This search looks for the biaxial strain in the (110) plane at which the mean nearest-neighbour distance of Si (diamond) comes to 2.3622 Å, within 0.0010 Å. Each run uses PBEsol in GPAW. Only the values -1, 0, +1 and +2 % can be sampled in the calculations.

The starting point is 0 %. It gives 2.3558 Å. The value so far is too low. We know that stretching a crystal usually moves its atoms apart. The next run therefore used +2 %. It gave 2.3682 Å. A linear estimate from the last two runs puts the target near +1.0 %. The closest setting is +1 %. It gives 2.3619 Å. This meets the target of 2.3622 Å within the tolerance. The search ends.